Goal: the biaxial strain in the (001) plane that brings the band gap of ZrSi2O6 (C222) to 5.043 eV, within 0.030 eV. Each run is a calculation with PBE in CP2K 2026.2. The crystal structures had been relaxed with r2SCAN before these calculations. Runs are possible only at the following settings: 0, +1.2, +2.4 and +3.6 %.

I start at +3.6 %, which gives 4.965 eV. Only one direction is open now. The first run used the setting at the edge of the range and fell short, so the next run uses +1.2 %. Its result is 5.163 eV. A linear estimate from the last two points puts the target near +2.7 %. I run at +2.4 %, the closest setting, and get 5.090 eV. Between +2.4 % and +3.6 % the result passes the target of 5.043 eV, but neither of these two neighbouring settings lands within the tolerance. The nearest result is 5.090 eV, from +2.4 %. A straight-line estimate puts the target at about +2.9 %.